Among 8 crystals of space group C2/m, we look for a mean nearest-neighbour distance of 2.6198 Å within 0.0200 Å, computing each candidate with r2SCAN in GPAW.

The mean atomic mass is already known for every candidate. The table lists it:

| candidate | mean atomic mass (u) |
|---|---|
| Ca2Mn3O8 | 29 |
| InAg | 111 |
| FeCo2Se4 | 70 |
| Ti2Ta3C5 | 70 |
| K2MoO4 | 34 |
| SiGe2 | 58 |
| HfZnTl2S4 | 98 |
| Hf2TaNb2C5 | 78 |

Among crystals of space group C2/m, a higher mean atomic mass mostly goes with a larger mean nearest-neighbour distance, according to earlier results. We use this to pick the next candidate.

The search opens with Ti2Ta3C5. Its mean nearest-neighbour distance is 2.1852 Å. Too low. Next comes InAg, with a higher mean atomic mass of 111 u. We obtain 2.8590 Å. From a linear estimate through the last two points, the target lies at a mean atomic mass of about 96 u. HfZnTl2S4, at 98 u, comes closest and returns 2.6300 Å. The result lies within the tolerance. We take this crystal as the answer and end the search.